Calculations with r2SCAN+D4 in the unnamed plane-wave code serve to locate the share of In replaced by Ga at which InAs (zinc blende) reaches a shear modulus of 28.1 GPa, within 1.0 GPa. Only the settings 0, 25, 50, 75 and 100 % were available for the runs.

The search begins at 75 %, with a result of 41.6 GPa. This is too high, and one run does not show which way to go, so a second run is made at 50 %. It gives 36.5 GPa. According to a straight line through the two latest runs, the target should be met near 9 %. The nearest setting, 0 %, gives 28.8 GPa. That result lies close enough to 28.1 GPa, so no further run is needed.

Below, the runs are collected in the order in which they were performed.

```
share replaced (%),shear modulus (GPa)
75,41.6
50,36.5
0,28.8
```